Crystals that contain silicon screened for a target mean nearest-neighbour distance

We search 12 crystals that contain silicon for a mean nearest-neighbour distance of 2.3340 Å, within 0.0200 Å. Each candidate needs its own calculation. These use LDA in VASP 6.6.1.

The following table gives the known mean atomic mass of every candidate.

| candidate | mean atomic mass (u) |
|---|---|
| Ir3RuSi3Ge (R3) | 104.3 |
| SiGe3 (C2/m) | 61.5 |
| FeSi (P2_13) | 42.0 |
| Si5Pb (P3m1) | 57.9 |
| CoNiSi2Ge2 (R-3m) | 53.2 |
| TiNi6Si4 (P-6m2) | 46.6 |
| NiIrSi4 (P4/mmm) | 60.5 |
| Y2ZrSiO7 (Cm) | 37.2 |
| ZrTi2MoSi4 (Pmm2) | 49.4 |
| SiC (rock salt) | 20.0 |
| SiS2 (I-42d) | 30.7 |
| CoNiRu2Si8 (P2/m) | 45.4 |

Earlier results for crystals that contain silicon show a trend. Those with a higher mean atomic mass mostly have a larger mean nearest-neighbour distance. We use this to choose the next candidate. First comes TiNi6Si4. The calculated mean nearest-neighbour distance is 2.2610 Å. Too low. We move to a higher mean atomic mass and choose CoNiSi2Ge2 (53.2 u). The result is 2.3289 Å. The tolerance is met. We have found the crystal we were looking for.